The question here is which biaxial strain in its plane brings the mean nearest-neighbour distance of TiS2 (single layer) to 2.3715 Å within 0.0010 Å. It is answered with GFN1-xTB calculations in tblite. At settings other than 0, +1, +2 and +3 %, no runs could be done.

At +3 %, the first calculation gives 2.4014 Å. Up to this point the value was too high. It is known that stretching a crystal usually moves its atoms apart, so the search moved to +2 % and obtained 2.3912 Å. A linear estimate from the last two runs puts the target at about +0.1 %, so the next run is at 0 %, the nearest setting available. It gives 2.3719 Å. This is within the tolerance, so the search ended after three runs.